A target mean nearest-neighbour distance of 2.5841 Å for CdS (zinc blende), within 0.0005 Å, is approached by varying the biaxial strain in the (001) plane, with each run computed using CHGNet 0.3.0 in the chgnet package. Only the settings 0, +1, +2 and +3 % were accessible to the calculations.

The first run, at +1 %, gives 2.5749 Å. +3 % was tried next, because the value so far was too low and stretching a crystal usually moves its atoms apart. It gave 2.5856 Å. Since the target lies between the results at +1 % and +3 %, a run at +2 % is performed next, yielding 2.5829 Å. No setting meets the tolerance. The neighbouring settings +2 % and +3 % give results either side of the target of 2.5841 Å, but neither lies close enough. The nearer is +2 %, with 2.5829 Å, and a straight line between the two results reaches 2.5841 Å at about +2.4 %.